We wish to determine the biaxial strain in the (110) plane for which ZrNb2CN2 (I4/mmm) has a volume per atom of 11.7 Å³, allowing a tolerance of 0.1 Å³. Each trial is a calculation with PBEsol, carried out in VASP. The search is restricted to the settings at which runs can be performed, namely -1.5, 0, +1.5 and +3 %.

The first run, at 0 %, gives 11.2 Å³. Because stretching a crystal usually gives it more volume, a result that is too low tells us on which side of the current setting to look. The next run uses +1.5 % and yields 11.4 Å³. A linear estimate from the last two results places the target near +3.7 %. We therefore run at +3 %, the nearest setting available, and obtain 11.7 Å³. This agrees with the target within the tolerance, and the search concludes.